We look for the share of S replaced by Te that brings the density of Pb2SeS (Cm) to 7.642 g/cm³, to within 0.010 g/cm³, with PBE calculations run in GPAW. No setting other than 0, 33.3, 66.7 and 100 % can be run.

Starting point: 66.7 %, giving 7.489 g/cm³. Too low. With a single point the direction is unknown, so we try 33.3 %, which gives 7.464 g/cm³. The result moved in the wrong direction. Going to the other side, at 100 %, gives 7.639 g/cm³. That meets the target 7.642 g/cm³ within the tolerance. Search complete after three runs.